# AlBP2 (C2/m): choosing the pressure to reach a given mean nearest-neighbour distance

To find the pressure that gives AlBP2 (C2/m) a mean nearest-neighbour distance of 1.999 Å within 0.002 Å, I ran a series of optB88-vdW calculations with CP2K. Only a fixed set of settings could be run, namely 0, 2, 4 and 8 GPa.

A first run at 8 GPa resulted in 1.972 Å.

The last result was too low, and because pressure usually brings the atoms closer together, the following run used 4 GPa. It returned 1.990 Å.

The last two runs, joined by a straight line, point to about 2.0 GPa. I therefore calculated at 2 GPa and obtained 2.000 Å.

The result meets the target of 1.999 Å within the tolerance, which ended the search after three runs.

I list the runs here in the order in which they were performed.

```
pressure (GPa)  mean nearest-neighbour distance (Å)
8                                             1.972
4                                             1.990
2                                             2.000
```